## Density of ZrSiGe (C2/c) as a function of strain along [001] under uniaxial stress

This section determines the strain along [001] under uniaxial stress for which the density of ZrSiGe (C2/c) is 6.41 g/cm³ within 0.01 g/cm³. All runs use PBEsol in VASP. Runs are available at -3.6, -2.4, -1.2 and 0 % and at no intermediate or further settings.

The first calculation is done at 0 % and gives 6.28 g/cm³. It is known that stretching a crystal usually lowers its density. With the current value too low, this points to −1.2 % as the next setting. The run gave 6.32 g/cm³. A linear estimate from the last two results gives about −3.9 %. The closest setting that can be used is −3.6 %, and it gives 6.41 g/cm³. This meets the target within the tolerance. The search stops here, with three runs made in total.